The uniaxial strain along z at which the pressure of ZrS2 (CdI2 type) reaches -0.42 GPa, within 0.05 GPa, was determined from PBEsol calculations performed with the unnamed code. Only the settings -3, -2.5, -2, -1.5, -1, -0.5, +0.5, +1, +1.5, +2, +2.5 and +3 % could be sampled in the calculations.

A value of -0.53 GPa resulted from the initial run at +2 %. The value obtained so far was too low. Since stretching a crystal lowers the pressure in it, the search moved to +1 %, which gave -0.28 GPa.

Linear estimation from the last two runs gives approximately +1.56 %. The calculation was therefore performed at +1.5 %, the nearest setting available, and gave -0.41 GPa. The target of -0.42 GPa is thus met within the tolerance, and the search was concluded after three runs.